This section determines the strain along [100] under uniaxial stress for which Y2Sc4AlN7 (Imm2) attains a density of 4.69 g/cm³, to within 0.01 g/cm³, using PBE calculations in VASP. It should be kept in mind that the runs are restricted to the settings 0, +1, +2 and +3 %.

Starting at 0 %, the calculation returns 4.72 g/cm³. So far the value is too high. Since stretching a crystal usually lowers its density, the next setting should lie on the side that corrects this, and +2 % was chosen. It gave 4.66 g/cm³.

Drawing a straight line through the last two runs places the target near +1.0 %. The closest setting that can be used is +1 %, and there the result is 4.69 g/cm³. This result lies close enough to the target, so no further runs are needed.

All runs described in this section appear in the following table, listed in the sequence in which they were made.

```
strain (%),density (g/cm³)
0,4.72
2,4.66
1,4.69
```